Using rigid-ion Morse in LAMMPS 22 Jul 2025, I searched for the biaxial strain in the (0001) plane at which MgGeO3 (R32) has a strain normal to the plane of 0.73 %, within 0.10 %. Only the settings -2.4, -1.2, +1.2 and +2.4 % are open to calculation here.

The first run, at +1.2 %, gives -0.64 %. The current value is too low. From physics, a crystal that is stretched in a plane usually gets thinner across it. The next setting is therefore -2.4 %, and there the value is 1.41 %. Taking the last two runs and joining them by a straight line gives about -1.2 % for the target. Running -1.2 %, the closest available, gives 0.69 %. This is within the tolerance, so I ended the search here.